## Finding the biaxial strain in the (110) plane that gives Ba3TiO5 (I4/mcm) a set mean nearest-neighbour distance

At which biaxial strain in the (110) plane would the mean nearest-neighbour distance of Ba3TiO5 (I4/mcm) come to 2.2039 Å, within 0.0007 Å? We answered this with rigid-ion Morse runs in LAMMPS 22 Jul 2025. Only the settings -1, -0.5, 0, +0.5 and +1 % were accessible to the calculations.

A first run at +0.5 % gave 2.2095 Å. So far the value had been too high. As stretching a crystal usually moves its atoms apart, the search continued at 0 %, where the result was 2.2081 Å.

A linear estimate from the last two runs put the target near -1.50 %, so we ran at -1 %, the closest setting available. It gave 2.1973 Å. A straight line through the last two runs reached the target at about -0.39 %. The nearest available setting was -0.5 %, which gave 2.2043 Å. This was within the tolerance, and the search ended after four runs.

The table below lists all runs described above, in the order in which they were made.

\begin{tabular}{lr}
\hline
strain (\%) & mean nearest-neighbour distance (Å) \\
\hline
0.5 & 2.2095 \\
0 & 2.2081 \\
-1 & 2.1973 \\
-0.5 & 2.2043 \\
\hline
\end{tabular}